# Locating a target elastic constant C13 within crystals that contain indium

The elastic constant C13 of 9 crystals that contain indium is computed candidate by candidate at the MACE-MPA-0 level in MACE until a value of 28.87 GPa within 3.00 GPa is obtained. The following table lists the candidates together with their volume per atom, taken from earlier calculations.

```
candidate          volume per atom (Å³)
AlInP2 (P-4m2)                   23.486
AlGaIn2O6 (P-6m2)                11.628
MgInAu2Sn (P-6m2)                23.421
AlIn2N3 (P-3m1)                  11.486
Al2Ga2InSb5 (R3m)                31.023
Al2Ga3InN6 (P3m1)                11.985
InAgPt6 (P4/mmm)                 16.285
InCu2Au2Sb (I4mm)                18.854
InBAsN (R3m)                     15.443
```

In previous results for crystals that contain indium, the volume per atom and the elastic constant C13 tend to move in opposite directions, so a larger volume per atom is taken to indicate a lower elastic constant C13 when candidates are selected. AlGaIn2O6 is calculated first and gives 114.86 GPa. Since this result is too high, a crystal with a larger volume per atom is selected next: AlInP2, with 23.486 Å³, which gives 69.75 GPa. A larger volume per atom is sought next because the value is too high, and Al2Ga2InSb5, with a volume per atom of 31.023 Å³, gives 26.82 GPa. The target of 28.87 GPa is thus met by this crystal, and no further candidates were examined.